Setting the ionisation energy of Al2O3 (R3m) by adjusting the thickness of a film with (11-20) faces

We want the thickness of a film with (11-20) faces at which Al2O3 (R3m) has an ionisation energy of 6.67 eV, give or take 0.02 eV, and find it with r2SCAN in VASP 6.6.1. Only the settings 4.5, 6, 7.5 and 9 Å are available for runs.

A first calculation at 7.5 Å yields 6.96 eV.

This is above the target. With only one point, the direction is not yet clear, so we try 4.5 Å next, which gives 6.66 eV.

That is within the tolerance, and the search is complete.